A crystal with the wanted mean nearest-neighbour distance among crystals of three elements

The question was which of these 11 crystals of three elements has a mean nearest-neighbour distance of 2.5460 Å, give or take 0.0300 Å. I ran the candidates one by one with PBEsol in VASP 6.6.1. These are the known mean atomic masses of the candidates:

```
candidate  structure  mean atomic mass (u)
InAg6Au       P4/mmm                 119.9
InFeO3           R32                  43.7
Fe3CoPd3          Cm                  78.0
Sc2AlN3           R3                  26.5
Al2WMo3         P2/m                  87.6
Sr6GaAs5    P6_3/mcm                  80.8
Ta3NbO8         C2/m                  63.6
ZrTi4N5         I4/m                  35.3
ZrCo2Si6       P-3m1                  42.0
Al2SiO5         C2/c                  20.3
Cu3SeS2        P-6m2                  55.6
```

Earlier results for crystals of three elements show that those with a higher mean atomic mass mostly have a larger mean nearest-neighbour distance. I used that to pick the next candidate.

I started with InAg6Au, which gave 2.8715 Å. The result was above the target. So I went to a lower mean atomic mass and chose Al2WMo3 (87.6 u). That gave 2.6790 Å. From the last two results, a linear estimate suggests a mean atomic mass of about 65.3 u. So I ran Ta3NbO8, whose mean atomic mass of 63.6 u is closest. That gave 2.0103 Å. A linear estimate from the last two results points to a mean atomic mass near 82.8 u. The closest remaining candidate is Sr6GaAs5 (80.8 u). The result was 2.8281 Å. A straight line through the last two results puts the target at a mean atomic mass of about 74.9 u. Of those left, Fe3CoPd3 comes nearest, at 78.0 u. It gave 2.5410 Å. That matches 2.5460 Å within the tolerance. This is the one. It took five runs.